Screening crystals that contain strontium for a chosen maximum zone-centre phonon frequency without LO shift

Of 11 crystals that contain strontium, one was sought with a maximum zone-centre phonon frequency without LO shift of 709.78 cm⁻¹, within 20.00 cm⁻¹. The maximum zone-centre phonon frequency without LO shift was calculated candidate by candidate, using PET-OMat-S in UPET.

For each candidate the volume per atom had been calculated before. The table gives these values.

```
candidate     structure  volume per atom (Å³)
BaSrMg4          P6_3mc                32.411
SrHfSb2S2          P4mm                24.731
SrCaAsCl           Pmmm                28.991
SrAlGaSe4        P4/nbm                27.778
BaSrCd4Si4           Cm                23.981
Sr2Zr2Bi3Cl3       Amm2                32.922
SrMgZrVO6         F-43m                12.764
Na3SrYSe4         P-43m                32.928
SrCdGe            P-6m2                28.349
SrTe          rock salt                38.036
Sr2NiOsO6        P4/mmm                12.666
```

Earlier results for crystals that contain strontium showed that those with a larger volume per atom mostly had a lower maximum zone-centre phonon frequency without LO shift. This guided the choice of candidates.

1. The search began with SrCdGe. Result: 183.18 cm⁻¹.
2. Result too low. Moved to a smaller volume per atom with Sr2NiOsO6 (12.666 Å³): 721.81 cm⁻¹.

Its result lay within the tolerance, so this was the crystal looked for. The search ended after two runs.